We want the distance to the site's neighbours of LaAlO3 (R-3c) to be 2.25 Å, within 0.01 Å. The question is which share of Al replaced by Pb gives this. Calculations with r2SCAN in the unnamed plane-wave code answer it. The allowed settings are 0, 7.14, 12.5 and 25 %. We cannot run a calculation at any other setting.

The first run is at 12.5 %. It gives 2.21 Å.

Too low. With one point we cannot tell which way to move. So we try 0 %. The result is 1.90 Å.

The value moved away from the target. We therefore try 25 % instead. It gives 2.28 Å.

The search ends without a match. The results for 12.5 % and 25 % lie on either side of 2.25 Å. Both miss the tolerance. We report 25 %, which comes closest with 2.28 Å. Drawing a straight line between the two results gives about 19.6 % for the target.